At which pressure does the Debye temperature of AuSb2 (Pa-3) reach 211.18 K, within 0.70 K? We answer this with PBEsol calculations in VASP. Only the settings 0, 2, 4 and 8 GPa are admissible for the calculations.

At 4 GPa, the initial calculation yields 204.89 K. The value is too low. To learn which way to move, a second run at 0 GPa is made, giving 196.10 K.

The last two results, joined by a straight line, meet the target at roughly 6.9 GPa. At 8 GPa, the nearest setting, the calculation yields 211.05 K. This lies within the tolerance, and the search ends after three runs.